The aim is to find, among 9 sheets that contain sulfur, one with a minimum direct gap of 1.46 eV, give or take 0.05 eV. Candidates are calculated one by one with rev-vdW-DF2 in VASP 6.6.1. Each candidate's mean nearest-neighbour distance is available from earlier work, summarised here:

\begin{tabular}{lrr}
\hline
candidate & form & mean nearest-neighbour distance (Å) \\
\hline
ZnSnSeS & 2 layers & 2.503 \\
ZrSeS & 4 layers & 2.608 \\
W4Se7S & 2 layers & 2.500 \\
Sn4SeS3 & 2 layers & 2.661 \\
WMoS4 & single layer & 2.410 \\
ZnPS3 & single layer & 2.148 \\
W3MoSeS7 & 2 layers & 2.423 \\
GeSnTeS & single layer & 2.649 \\
GaS & parallel, S over S & 2.347 \\
\hline
\end{tabular}

Earlier results for sheets that contain sulfur show that those with a larger mean nearest-neighbour distance mostly have a smaller minimum direct gap, which helps guide the choice. First up is WMoS4, which gives 1.77 eV. That is too high, so a crystal with a larger mean nearest-neighbour distance is next: W4Se7S, whose mean nearest-neighbour distance is 2.500 Å. It gives 1.36 eV. Below target. Next is W3MoSeS7, chosen for its smaller mean nearest-neighbour distance (2.423 Å), and it gives 1.46 eV. That matches 1.46 eV closely enough, so this crystal is the one.